### How pressure controls the lattice parameter a of LiAgO (half-Heusler)

We look for the pressure that gives LiAgO (half-Heusler) a lattice parameter a of 5.18 Å, to within 0.01 Å. Each run is an r2SCAN calculation in VASP 6.6.1. Each run must use one of the listed settings. These are 0, 5, 10 and 20 GPa.

We start at 0 GPa. The result is 5.34 Å. We know that pressure usually shortens the lattice parameters. The current value is too high. This points to 10 GPa as the next setting. The result is 5.18 Å. The result matches 5.18 Å within the tolerance. We stop here.